Target: pressure of SnTe (rock salt) equal to -2.5 GPa, within 0.6 GPa. The volume per atom needed is found from PBEsol+D3(BJ) calculations in the unnamed plane-wave code. Calculations can be carried out at 29.403, 30.03, 30.656 and 33.157 Å³ and at no other settings.

A first run at 30.03 Å³ gives -0.5 GPa. Because a smaller volume means a higher pressure, and the value obtained so far is too high, the search was moved to 30.656 Å³. This run gave -1.5 GPa. Right direction, too short a step. A run further on, at 33.157 Å³, gives -4.3 GPa. No setting meets the tolerance. The target of -2.5 GPa lies between the results for 30.656 Å³ and 33.157 Å³, which are neighbouring settings, but neither result is close enough. The closest is 30.656 Å³, with -1.5 GPa. A straight line between the two results reaches the target at about 31.55 Å³.